The task is to find, among 16 crystals of two elements, one with a density of states near the Fermi level of 0.689 states/eV per atom, within 0.020 states/eV per atom. Candidates are calculated one by one with PBE+SOC in SIESTA 5.4.2. Below are the candidates with their mean nearest-neighbour distance, taken from earlier calculations.

| candidate | mean nearest-neighbour distance (Å) |
|---|---|
| Li2F (CdI2 type) | 2.047 |
| ScSb (rock salt) | 2.952 |
| InCu (R-3m) | 2.824 |
| CuSn (R-3m) | 2.802 |
| ScSe (rock salt) | 2.750 |
| SrLi (CsCl type) | 3.630 |
| ScN (rock salt) | 2.259 |
| GaP (WC type) | 2.631 |
| NaSr (CsCl type) | 3.861 |
| Na2F (CdI2 type) | 2.400 |
| ScS (rock salt) | 2.612 |
| MgAg (CsCl type) | 2.896 |
| ZrN (rock salt) | 2.302 |
| Pb7C (Amm2) | 2.764 |
| CdTe (rock salt) | 3.046 |
| HgTe (rock salt) | 3.024 |

Among crystals of two elements, those with a larger mean nearest-neighbour distance mostly have a higher density of states near the Fermi level. We use this trend to choose the next candidate. The first candidate is ScN. Its density of states near the Fermi level comes out at 0.022 states/eV per atom. The result is below the target, so we pick a crystal with a larger mean nearest-neighbour distance. This is NaSr, with 3.861 Å. It yields 0.702 states/eV per atom. This crystal is the one we were looking for. The search ends after two runs.